Finding the biaxial strain in its plane that gives ZrSnTe2Se2 (single layer) the desired mean nearest-neighbour distance

At which biaxial strain in its plane does the mean nearest-neighbour distance of ZrSnTe2Se2 (single layer) come to 2.7679 Å, within 0.0020 Å? The question was answered with MACE-MPA-0 calculations carried out in MACE. Runs are available at -3, -1.5, 0, +1.5 and +3 % and at no other settings, which means the setting in question can only be one of these.

The first run, at -1.5 %, gives 2.7569 Å.

It is known that stretching a crystal usually moves its atoms apart. With the current value too low, this pointed the search toward 0 %, and the run there gave 2.7680 Å.

That is close enough to 2.7679 Å to fall within the tolerance, and no further runs were needed.

Between the runs, a value of exactly 2.7679 Å would correspond to about -0.01 %.